A target degree of spin polarisation near the Fermi level among crystals of the CsCl type

Which of 10 crystals of the CsCl type comes to a degree of spin polarisation near the Fermi level of 67 %, within 2 %, is found by calculating the candidates one after another with r2SCAN in VASP. These calculations start from structures that had already been relaxed, using PBE rather than the method applied here.

Each candidate comes with a known mean atomic mass, as listed here.

\begin{tabular}{lr}
\hline
candidate & mean atomic mass (u) \\
\hline
CoGe & 65.78 \\
MnNi & 56.82 \\
SmCd & 131.38 \\
FeRu & 78.46 \\
CoPt & 127.01 \\
TiCo & 53.40 \\
CuRh & 83.23 \\
CoRh & 80.92 \\
FeNi & 57.27 \\
CoPd & 82.68 \\
\hline
\end{tabular}

Previous results for crystals of the CsCl type point to a pattern. Those with a higher mean atomic mass tend to have a higher degree of spin polarisation near the Fermi level, and this pattern steers the search. Starting with CoGe, we find a degree of spin polarisation near the Fermi level of 27 %. To bring the value up toward the target, we take CoPt, with a higher mean atomic mass of 127.01 u. Its result is 77 %. The last result lies above the target, which calls for a lower mean atomic mass. The candidate CuRh, at 83.23 u, yields 66 %. The calculation for CuRh gives 66 %, close enough to 67 %, and the search ends after three runs.